At what pressure does the density of InAu4Sb (F-43m) equal 13.60 g/cm³ to within 0.05 g/cm³? This is determined by SevenNet-0 calculations in SevenNet 0.13.0. Runs can be performed at 0, 2, 4, 6 and 8 GPa, and at no other setting.

A first calculation at 0 GPa returns 13.29 g/cm³.

It is known that pressure raises the density. With the present value too low, the next run uses 4 GPa and gives 13.86 g/cm³.

A straight line through the two most recent runs puts the target at roughly 2.2 GPa. The next run uses 2 GPa, the closest possible setting, and yields 13.59 g/cm³.

The deviation from 13.60 g/cm³ is within the tolerance. The search is complete after three runs.